Calculations with EAM in LAMMPS are used to find the biaxial strain in the (001) plane at which Ni5Au2 (C2/m) attains a mean nearest-neighbour distance of 2.5626 Å, to within 0.0030 Å. Calculations are available only at the settings -3, -2, -1 and 0 %.

The opening run is made at 0 % and gives 2.5856 Å. The value obtained so far is too high. Since stretching a crystal usually moves its atoms apart, the next run uses −2 %, which gives 2.5396 Å. A straight line through the last two runs reaches the target at about −1.0 %. The nearest available setting is −1 %, which gives 2.5640 Å. This satisfies the tolerance, which concludes the search.